### Picking from strontium-doped crystals the crystal closest to a target maximum gap near the Fermi level

Target: a maximum gap near the Fermi level of 0.959 eV, give or take 0.090 eV. Candidates: 10 strontium-doped crystals. Method: PBE in GPAW, one crystal per run.

Here is the change in volume per atom of each candidate, known from earlier calculations:

```json
[
  {"candidate": "CsRbCl2", "crystal structure": "P4/mmm", "defect": "Sr-doped, +2% biaxial strain in the (001) plane, cell of 32 atoms", "change in volume (%)": 0.803},
  {"candidate": "K2AgAs", "crystal structure": "Cmcm", "defect": "Sr-doped, cell of 32 atoms", "change in volume (%)": -0.472},
  {"candidate": "KZnP", "crystal structure": "P6_3/mmc", "defect": "Sr-doped, −1% biaxial strain in the (0001) plane, cell of 24 atoms", "change in volume (%)": -1.550},
  {"candidate": "NaLiC2", "crystal structure": "C2", "defect": "Sr-doped, cell of 24 atoms", "change in volume (%)": 1.954},
  {"candidate": "BaNaPdH3", "crystal structure": "P6_3/mmc", "defect": "Sr-doped, cell of 36 atoms", "change in volume (%)": 1.812},
  {"candidate": "NaH", "crystal structure": "I4/mmm", "defect": "Sr-doped, +1% biaxial strain in the (001) plane, cell of 32 atoms", "change in volume (%)": 2.686},
  {"candidate": "CsMnI3", "crystal structure": "P6_3/mmc", "defect": "Sr-doped, cell of 30 atoms", "change in volume (%)": 0.234},
  {"candidate": "BaNa2Si4", "crystal structure": "Ima2", "defect": "Sr-doped, cell of 28 atoms", "change in volume (%)": -1.456},
  {"candidate": "Rb2CaSnCl6", "crystal structure": "R3", "defect": "Sr-doped, cell of 30 atoms", "change in volume (%)": 1.053},
  {"candidate": "RbCdF3", "crystal structure": "cubic perovskite", "defect": "Sr-doped, cell of 40 atoms", "change in volume (%)": 0.648}
]
```

In earlier results for strontium-doped crystals, change in volume per atom and maximum gap near the Fermi level mostly rise together: a larger change in volume per atom, a larger maximum gap near the Fermi level. That tells us where to look.

First candidate: Sr-doped BaNa2Si4. Its maximum gap near the Fermi level comes out at 0.752 eV.

Too low, so we go to a larger change in volume per atom: Sr-doped CsMnI3 (0.234 %), which gives 1.762 eV.

Above target. Next is Sr-doped K2AgAs, with a smaller change in volume per atom of −0.472 %. Result: 0.995 eV.

Sr-doped K2AgAs: 0.995 eV, on target. In total, three runs.